Strain along [0001] under uniaxial stress as a handle on the volume per atom of GePb2C (R3m)

Task: find the strain along [0001] under uniaxial stress at which the volume per atom of GePb2C (R3m) reaches 24.51 Å³, within 0.01 Å³. Each trial is a PBEsol calculation in GPAW 26.7.0. For this exercise, the available settings are limited to -0.75, 0, +0.75 and +1.5 %.

We start at +0.75 % and obtain 24.67 Å³. So far the result is too high, and it is known that stretching a crystal usually gives it more volume. The search therefore continues with -0.75 % and obtains 24.51 Å³. Since this is within the tolerance, no further runs are needed. In total the search took two runs.